Picking a crystal from the crystals that contain oxygen by its density

Using PBE+U in SIESTA, I compute the density of one candidate after another among 14 crystals that contain oxygen until one is at 4.706 g/cm³ to within 0.200 g/cm³.

I list the known mean atomic mass of every candidate here:

| candidate | structure | mean atomic mass (u) |
|---|---|---|
| ZrTiO4 | Cmmm | 33.85 |
| PbZrO3 | P4mm | 69.28 |
| Li2H2SO | Pm | 10.66 |
| Li8TiO6 | R-3 | 13.29 |
| TaSbO5 | C2/m | 54.67 |
| Hf2TiPb3O9 | P3m1 | 78.03 |
| BaSrZrTiO6 | Pmmm | 46.00 |
| Ba2CuBrO2 | R-3m | 75.02 |
| TiGe2S2O4 | P1 | 35.69 |
| Si2GeO6 | C2 | 24.98 |
| TaVCdO6 | P-1 | 48.92 |
| Li2NbBiO6 | R-3 | 41.18 |
| BiVO4 | I4_1/amd | 53.99 |
| TiO2 | Pnma | 26.62 |

Among crystals that contain oxygen, a higher mean atomic mass has mostly gone with a higher density in earlier results, so I let that guide the choice. For Hf2TiPb3O9, the first candidate, the result is 9.217 g/cm³. That is too high, so next is a crystal with a lower mean atomic mass: ZrTiO4, at 33.85 u. It gives 4.674 g/cm³. This is within tolerance, so the search ends here after two runs.